We look for a crystal with a formation energy of -0.425 eV/atom, allowing 0.020 eV/atom, among 10 crystals of space group P4/mmm that contain palladium. One candidate at a time is calculated with PBEsol in Quantum ESPRESSO. For each candidate, the volume per atom is already known from previous calculations:

```
candidate	volume per atom (Å³)
Fe6CoPd5	12.83
Y2InPdGe4	19.26
Fe2PdPt	13.28
ZnPd	13.68
Y2InPdSi4	18.06
Ti2ZnPd	15.10
GaCo6PdN2	10.23
FeCo2Pd	11.82
AlAuPd6	14.71
Y2InPdSn4	22.83
```

Within crystals of space group P4/mmm that contain palladium, the formation energy has mostly been lower where the volume per atom is larger, according to earlier results. This rule, limited to crystals of space group P4/mmm that contain palladium, steers the choice of candidates. For AlAuPd6, the first candidate, the calculated formation energy is -0.347 eV/atom. Because this is too high, we try Ti2ZnPd, which has a larger volume per atom (15.10 Å³), and obtain -0.357 eV/atom. The value is too high. A larger volume per atom should help, so Y2InPdSi4 (18.06 Å³) is next. Its result is -0.446 eV/atom. After three runs, the search ends without a match. The results so far and the rule that guided the search place the wanted crystal at a volume per atom between 15.10 Å³ and 18.06 Å³, yet none of the untried candidates falls in that range. The closest result was that of Y2InPdSi4, at -0.446 eV/atom.